Calculations with LDA in VASP 6.6.1 are used to find out which strain along [010] under uniaxial stress brings the band gap of Si2CO6 (C2) to 6.309 eV, to within 0.009 eV. Calculations can only be carried out at the following settings: -2.4, -1.2, 0, +1.2 and +2.4 %.

The search starts at 0 %, where the result is 6.267 eV. So far the value is too low, and one run cannot tell which way to go. The second run, at −2.4 %, gives 6.351 eV. A straight line through the last two runs reaches the target at about −1.2 %. The nearest setting available is −1.2 %, which gives 6.310 eV. With this value inside the tolerance, the search is finished.